We want to find the strain along [0001] under uniaxial stress at which V3Ga3N8 (P-6) has a volume per atom of 12.81 Å³, to within 0.01 Å³, using PBEsol calculations in VASP 6.6.1. Calculations are available only at the following settings: -1.5, 0, +1.5 and +3 %.

A first calculation at -1.5 % yields 12.77 Å³.

The value so far is too low. Since stretching a crystal usually gives it more volume, the next setting to try is 0 %, which gives 12.84 Å³. The two neighbouring settings -1.5 % and 0 % bracket the target of 12.81 Å³, and neither comes within the tolerance. The nearer result belongs to 0 % and equals 12.84 Å³. Drawing a straight line between the two results suggests that the target would be reached at about -0.6 %.